Tuning the mean nearest-neighbour distance of TiTa2Nb2N5 (C2/m) by biaxial strain in the (010) plane

For TiTa2Nb2N5 (C2/m), the aim is a mean nearest-neighbour distance of 2.1653 Å within 0.0005 Å, reached by varying the biaxial strain in the (010) plane. The runs use SevenNet-0 in SevenNet. Calculations are available only at the settings 0, +1, +2 and +3 %.

Starting at +1 %, the calculation returns 2.1617 Å.
It is known that stretching a crystal usually moves its atoms apart. As the result so far is too low, the search moves to +2 %, where the value is 2.1640 Å.
The last two runs, joined by a straight line, point to roughly +2.6 %. At +3 %, the closest setting that can be used, the result is 2.1652 Å.
This satisfies the tolerance, which concludes the search.